A series of PBE calculations with VASP was used to identify the strain along [100] under uniaxial stress at which the density of HfVN2 (P4/mmm) comes to 10.24 g/cm³, within 0.01 g/cm³. Calculations are available only at the following settings: -3.6, -2.4, -1.2 and 0 %.

An initial calculation at 0 % yields 10.12 g/cm³. It is known that stretching a crystal usually lowers its density. As the value so far was too low, the search moved to -1.2 %, where the result was 10.18 g/cm³. A straight line through the last two runs reaches the target at about -2.4 %. The nearest available setting, -2.4 %, gives 10.24 g/cm³. The tolerance is thus satisfied, and the search terminates after three runs.